Locating a target band gap among crystals that contain boron

This search covers 13 crystals that contain boron, and the aim is a band gap of 1.00 eV within 0.07 eV. Candidates are calculated one by one with LDA in Quantum ESPRESSO. Structures used here come from an earlier relaxation with PBE. The following table gives the mean atomic mass of each candidate, which is already known.

\begin{tabular}{lrr}
\hline
candidate & structure & mean atomic mass (u) \\
\hline
B3P2N & Cmc2\_1 & 18.06 \\
AlFe2B2 & Cmmm & 32.06 \\
InBSbAs & Pmm2 & 80.58 \\
MnB2 & P6/mmm & 25.52 \\
Al3BP2N2 & Pm & 22.71 \\
NbReB & Fmmm & 96.64 \\
BP & zinc blende & 20.89 \\
B2SbAs & P-4m2 & 54.58 \\
B6P & R-3m & 13.69 \\
B3As2N & P3m1 & 32.71 \\
Ga2InBN4 & P3m1 & 40.14 \\
AlB2P3 & Cmc2\_1 & 23.59 \\
MnWB8 & P2/m & 32.53 \\
\hline
\end{tabular}

Among crystals that contain boron, a higher mean atomic mass has mostly gone with a smaller band gap in earlier results. The choice of candidates follows this trend.

1. For AlFe2B2, the first candidate, the band gap comes out as 0.00 eV.
2. The value lies below the target, so the search turns to a lower mean atomic mass and takes B3P2N, at 18.06 u. This gives 1.68 eV.
3. Drawing a straight line through the two latest results gives a mean atomic mass of about 23.73 u. Among the remaining crystals, AlB2P3 (23.59 u) is nearest, with a result of 1.03 eV.

This crystal is the one the search was looking for, found after three runs.